# Selecting a candidate by energy above the bulk from sheets that contain antimony

To find which of 14 sheets that contain antimony reaches an energy above the bulk of 0.46 J/m² (within 0.01 J/m²), candidates were run one by one with PBE+D3(BJ) in Quantum ESPRESSO.

From earlier calculations, the layer spacing of each candidate is:

\begin{tabular}{lrr}
\hline
candidate & form & layer spacing (Å) \\
\hline
BiSbI6 & 3 layers & 6.8686 \\
InSbSe3 & 2 layers & 9.2588 \\
Bi3SbTe6 & 2 layers & 10.0970 \\
InSbTe2Se & 2 layers & 9.6318 \\
SbBr3 & 2 layers & 6.4463 \\
InSbTe2S & 2 layers & 9.4087 \\
Sb2Te2S & 2 layers & 9.6602 \\
BiSbS2I2 & 2 layers & 10.1007 \\
BiSbTe3 & 3 layers & 10.0950 \\
BiSbSe3 & 3 layers & 9.4632 \\
Sb2TeSeS & 3 layers & 9.4416 \\
BiSbS3 & 2 layers & 9.1530 \\
InSb2S4Cl & 2 layers & 5.5943 \\
InSb3Te3Se3 & 2 layers & 9.6823 \\
\hline
\end{tabular}

As earlier results for sheets that contain antimony show, a larger layer spacing usually means a higher energy above the bulk. Candidates are chosen with this in mind.

1. Starting with BiSbTe3 gives an energy above the bulk of 0.49 J/m².
2. With the result too high, the search moves to InSb3Te3Se3, whose layer spacing is 9.6823 Å, a smaller value. It yields 0.45 J/m².

This is the crystal the search was looking for, so it ends here.